## Setting pressure to reach a chosen band gap in LiSbO2 (P3m1)

This brief records a search for the pressure that brings the band gap of LiSbO2 (P3m1) to 0.70 eV, to within 0.03 eV, using WC as implemented in FLEUR MaX-R8.1. The crystal structures had been relaxed beforehand with PBE+D3(BJ). Calculations are available only at the following settings: 0, 1, 2 and 4 GPa.

The first run, at 0 GPa, gives 1.24 eV. An extreme setting was used for the first run, and the resulting value exceeded the target. The remaining settings all lie on one side of it. Of these, 2 GPa came next and gave 0.99 eV.

From the last two runs, a linear estimate puts the target at approximately 4.3 GPa. The nearest setting that can be used is 4 GPa, which gives 0.70 eV. The value is sufficiently close to the target of 0.70 eV, and the search is complete after three runs.